Here the search runs over 10 crystals with the zinc-blende structure: the aim is a bulk modulus of 37 GPa, within 5 GPa, and each candidate is calculated on its own with rev-vdW-DF2 in CP2K. Here are the candidates alongside their mean nearest-neighbour distance, as found in earlier calculations.

```
candidate  mean nearest-neighbour distance (Å)
GePb                                      2.80
BSb                                       2.29
CdTe                                      2.86
BP                                        1.96
GaAs                                      2.49
AlAs                                      2.48
LiCl                                      2.37
CuCl                                      2.34
BAs                                       2.08
BN                                        1.57
```

Previous results for crystals with the zinc-blende structure suggest a useful rule: where the mean nearest-neighbour distance is larger, the bulk modulus is mostly lower. The search makes use of this.

The search opens with AlAs, and the result is 67 GPa.

Since the value is above the target, a crystal with a larger mean nearest-neighbour distance comes next. GaAs, whose mean nearest-neighbour distance is 2.49 Å, yields 60 GPa.

That is too high, so the next candidate should have a larger mean nearest-neighbour distance: GePb, with 2.80 Å. It gives 35 GPa.

With that result, the search has found its crystal, after three runs.